Which of 15 crystals of space group P-43m that contain nitrogen has a lattice parameter a of 4.992 Å, within 0.050 Å? We calculate the lattice parameter a for one candidate at a time with r2SCAN in the unnamed code. For every candidate we already know the mean atomic mass, given in the following table.

| candidate | mean atomic mass (u) |
|---|---|
| ScB3N4 | 16.68 |
| Y3GaN4 | 49.06 |
| Ga4AsN3 | 49.48 |
| GaSb3N4 | 61.38 |
| B4PN3 | 14.53 |
| GaAl3N4 | 25.84 |
| ScIn3N4 | 55.68 |
| Ga3AlN4 | 36.52 |
| ZnGa3N4 | 41.32 |
| ScGa3N4 | 38.77 |
| Ga4As3N | 64.71 |
| Ga4PN3 | 43.99 |
| In3BN4 | 51.41 |
| Sc3GaN4 | 32.58 |
| Ga3InN4 | 47.50 |

Earlier results for crystals of space group P-43m that contain nitrogen show that those with a higher mean atomic mass mostly have a larger lattice parameter a, and we use this to guide the choice.

The first candidate is ZnGa3N4, and its lattice parameter a comes out as 4.512 Å. To bring the result up, we choose GaSb3N4, whose mean atomic mass is higher at 61.38 u. The calculation gives 5.103 Å. From the last two results, a straight line reaches the target at a mean atomic mass of about 57.61 u. We take ScIn3N4 (55.68 u), the nearest remaining candidate, and get 4.965 Å. So this is the crystal in question, and no further candidates need to be checked.